# Share of Ta replaced by Nb and the density of Ta2O5 (Cmmm)

The target was a density of 5.3 g/cm³, within 0.2 g/cm³, for Ta2O5 (Cmmm), to be reached by choosing the share of Ta replaced by Nb. The calculations were done with LDA in SIESTA 5.4.2. No runs were possible at settings other than 0, 25, 50, 75 and 100 %.

At 50 %, the first result was 6.2 g/cm³. The value was above the target. With only one run the direction was unknown, so a second run followed at 100 %, giving 4.7 g/cm³. A straight line through the last two runs reached the target at about 80 %. The nearest available setting was 75 %, which gave 5.4 g/cm³. That value was close enough to 5.3 g/cm³, and the search stopped there, having taken three runs.

All runs described above are listed below in the order in which they were carried out.

```
share replaced (%)	density (g/cm³)
50	6.2
100	4.7
75	5.4
```